# Finding the biaxial strain in the (001) plane at which Ge4TeSeS2 (Pm) reaches the wanted band gap

The question was what biaxial strain in the (001) plane brings the band gap of Ge4TeSeS2 (Pm) to 0.70 eV, give or take 0.01 eV. I searched for the answer with LDA in GPAW. I should mention that the geometries were relaxed beforehand with rev-vdW-DF2. The settings available to me are -1, 0, +1 and +2 %, and nothing in between.

The first calculation was at +2 %. It came out at 0.73 eV. The value from my first run was too high, and that run had used the last setting available in that direction. That left one side only, so I tried 0 % and got 0.59 eV. With 0 % and +2 % on either side of the target, the next run was at +1 %. It gave 0.70 eV. This is close enough to 0.70 eV, and the search ended with that run.